Task: among 14 crystals of three elements, find one with a Debye temperature of 355 K, within 20 K. The Debye temperature is calculated one candidate at a time with SevenNet-0 in SevenNet. For each candidate, earlier calculations have already given the volume per atom:

<table>
<tr><th>candidate</th><th>structure</th><th>volume per atom (Å³)</th></tr>
<tr><td>VGeO4</td><td>P-42_1m</td><td>10.05</td></tr>
<tr><td>Zr3Ga2Cu4</td><td>P-62m</td><td>16.20</td></tr>
<tr><td>Li4NiF7</td><td>F-43m</td><td>12.61</td></tr>
<tr><td>CoPdSi</td><td>Pm</td><td>12.78</td></tr>
<tr><td>Ga3InN4</td><td>Pm-3m</td><td>10.91</td></tr>
<tr><td>CoSiGe</td><td>P4/mmm</td><td>13.90</td></tr>
<tr><td>ZnGa2O4</td><td>spinel</td><td>10.81</td></tr>
<tr><td>KInIr</td><td>half-Heusler</td><td>26.47</td></tr>
<tr><td>Zn4CuO5</td><td>I-4m2</td><td>12.28</td></tr>
<tr><td>GaInSb2</td><td>Ima2</td><td>33.28</td></tr>
<tr><td>NbCo10Mo</td><td>R-3</td><td>11.68</td></tr>
<tr><td>LaSbO4</td><td>Cmc2_1</td><td>14.06</td></tr>
<tr><td>BaGa4Sn</td><td>P3m1</td><td>24.99</td></tr>
<tr><td>HfMoN2</td><td>Pmm2</td><td>10.87</td></tr>
</table>

The choice rests on earlier results for crystals of three elements. There, the Debye temperature is mostly lower where the volume per atom is larger. First up: Zr3Ga2Cu4. Result: 284 K. Below target, so CoPdSi is chosen for its smaller volume per atom of 12.78 Å³. It yields 325 K. Joining the last two results by a straight line points to a volume per atom of roughly 10.28 Å³. VGeO4 lies nearest with 10.05 Å³ and yields 607 K. The last two points suggest, on a straight line, a volume per atom of about 12.49 Å³. With 12.61 Å³, Li4NiF7 is the closest remaining choice, giving 311 K. Linear estimate from the last two results: a volume per atom near 12.23 Å³. Of the remaining candidates, Zn4CuO5, at 12.28 Å³, comes nearest. Result: 341 K. That matches 355 K within the tolerance, so this is the crystal.